### Selection among crystals of two elements by mean nearest-neighbour distance

The aim is to identify which of 9 crystals of two elements has a mean nearest-neighbour distance of 2.34 Å, within 0.02 Å. The mean nearest-neighbour distance is calculated for one candidate at a time, using LDA in Quantum ESPRESSO 7.5.

The table below gives the known mean atomic mass of every candidate.

| candidate | structure | mean atomic mass (u) |
|---|---|---|
| LiPt3 | Cu3Au type | 148.05 |
| TiIr3 | Cu3Au type | 156.13 |
| NbRu | CsCl type | 96.99 |
| FeNi4 | Immm | 58.12 |
| Zr3Pt | P6_3/mmc | 117.19 |
| Cu3Ir | Cu3Au type | 95.71 |
| LaSb | rock salt | 130.34 |
| Li2O | antifluorite | 9.96 |
| GaP | wurtzite | 50.35 |

For crystals of two elements, previous results indicate that the mean nearest-neighbour distance is mostly larger where the mean atomic mass is higher. The next candidate is chosen on this basis.

For FeNi4, the first crystal considered, the calculation gives 2.42 Å. Being above the target, this result points to a crystal with a lower mean atomic mass. GaP, whose mean atomic mass is 50.35 u, gives 2.33 Å. With this result the search is complete after two runs. The crystal matches 2.34 Å within the tolerance.